The aim is to find the biaxial strain in the (001) plane at which LaCeMg2 (Heusler) has a mean nearest-neighbour distance of 3.3332 Å, within 0.0008 Å. The runs were made with PBEsol in VASP. The choice is limited to -1, -0.5, 0, +0.5 and +1 %, since these are the only settings at which runs can be made.

The first run, at +0.5 %, gives 3.3370 Å. It is known that stretching a crystal usually moves its atoms apart. As the value obtained so far is too high, the search moves to -0.5 %, and the result there is 3.3292 Å.

Following a straight line through the last two runs, the target lies near +0.01 %. The next run uses 0 %, the nearest setting, and gives 3.3331 Å. At 0 %, the value of 3.3331 Å meets the target of 3.3332 Å, after three runs.